Out of 10 crystals that contain silicon, the aim was to find one with a band gap of 1.09 eV, allowing 0.20 eV. Candidates were calculated one after another with r2SCAN in VASP. The calculations started from structures that had been relaxed with PBEsol. The known mean atomic mass of each candidate is given below.

| candidate | mean atomic mass (u) |
|---|---|
| Si7Ge4Sn (Cm) | 50 |
| Na2SiO3 (Cmc2_1) | 20 |
| SiGeO4 (P6_3mc) | 27 |
| ZrRuSi2Ge2 (C2) | 66 |
| SiSnC2 (R3m) | 43 |
| LaOs3Si2 (P6/mmm) | 128 |
| Si2Ge3C (Cm) | 48 |
| ScVSiGe (Pmc2_1) | 49 |
| NbNiSi2Ge2 (C2) | 59 |
| ZrSiGeSnO8 (P1) | 37 |

The choice was guided by earlier results for crystals that contain silicon: among them, a higher mean atomic mass mostly came with a smaller band gap.

For the first candidate, ZrRuSi2Ge2, the calculation gave 0.00 eV.

The last value fell short of the target, so Si7Ge4Sn, with its lower mean atomic mass of 50 u, was calculated next, giving 0.42 eV.

From the last two results, a linear estimate gave a mean atomic mass of about 24 u. Of those not yet calculated, SiGeO4 was nearest at 27 u. It gave 4.72 eV.

Treating the last two results as lying on a straight line suggested a mean atomic mass of about 46 u, so Si2Ge3C, with 48 u, was calculated next, yielding 0.00 eV.

A straight line through the last two results put the target at a mean atomic mass of about 43 u. Of the remaining candidates, SiSnC2 came nearest, at 43 u, and gave 1.22 eV.

This crystal fell within the tolerance, so the search was complete after five runs.